Among crystals of space group Cmcm: a crystal with a specified longitudinal speed of sound

Target: a longitudinal speed of sound of 9.605 km/s, within 0.090 km/s, among 8 crystals of space group Cmcm. Each candidate is calculated in turn using r2SCAN in the unnamed code. The candidates are listed below with their mean atomic mass, which is already known.

| candidate | mean atomic mass (u) |
|---|---|
| TiAl2O5 | 22.73 |
| ZrTiGe | 70.57 |
| Zr3AlN | 62.93 |
| ZnGe2O5 | 36.33 |
| Hf3AlN | 115.29 |
| ZrAl2O5 | 28.15 |
| HfSi2 | 78.22 |
| NiB | 34.75 |

Earlier results for crystals of space group Cmcm show that those with a higher mean atomic mass mostly have a lower longitudinal speed of sound, which guides the choice.

The search starts with ZrTiGe, which gives 5.892 km/s. As the value is below the target, ZrAl2O5 is chosen next for its lower mean atomic mass of 28.15 u. It yields 8.083 km/s. That is too low. The next candidate has a lower mean atomic mass: TiAl2O5 (22.73 u), which gives 9.596 km/s. That matches the target of 9.605 km/s within the tolerance, so this is the crystal looked for, found after three runs.